The question addressed here is at which biaxial strain in the (100) plane the volume per atom of Pb2SeS (P4/mmm) reaches 28.77 Å³, within 0.04 Å³. It is answered by PBE calculations in GPAW. Runs can be performed at -0.75, 0, +0.75 and +1.5 % and at no other settings.

Starting at 0 %, the calculation returns 28.49 Å³.

The current value is too low. It is known that stretching a crystal usually gives it more volume. The search therefore moves to +1.5 %, which yields 29.03 Å³.

Linear estimation from the last two results places the target near +0.78 %. The closest setting available is +0.75 %, where the value is 28.76 Å³.

With this result inside the tolerance, the search ends.